Finding a wanted maximum zone-centre phonon frequency without LO shift among crystals of space group R32

Find one of 13 crystals of space group R32 whose maximum zone-centre phonon frequency without LO shift is 227 cm⁻¹, within 20 cm⁻¹. You compute the candidates one after another using MACE-MPA-0 in MACE. The table gives the mean atomic mass, already known, for every candidate.

| candidate | mean atomic mass (u) |
|---|---|
| AlGaSe3 | 66.7 |
| LaYSc2O6 | 41.4 |
| Cu5Sn | 72.7 |
| Hf3Nb3Si2 | 108.8 |
| AlGaS3 | 38.6 |
| AlInO3 | 38.0 |
| AlGaO3 | 28.9 |
| PbGeO3 | 65.6 |
| PtRh5B6 | 64.5 |
| InFeO3 | 43.7 |
| AlInSe3 | 75.7 |
| ScGaO3 | 32.5 |
| Ta2NbN3 | 82.8 |

Among crystals of space group R32, those with a higher mean atomic mass mostly have a lower maximum zone-centre phonon frequency without LO shift in earlier results, and this guides our choice.

The search begins with AlInSe3. The calculation yields a maximum zone-centre phonon frequency without LO shift of 252 cm⁻¹.

To bring the value down, you take Ta2NbN3, with a higher mean atomic mass (82.8 u), and obtain 527 cm⁻¹.

Contrary to the rule, Ta2NbN3 moves away from the target. So the mean atomic mass is only part of the picture, and the search goes on. Since the value exceeds the target, Hf3Nb3Si2 comes next, with a higher mean atomic mass of 108.8 u. It gives 212 cm⁻¹.

That matches the target of 227 cm⁻¹, and the search ends after three runs.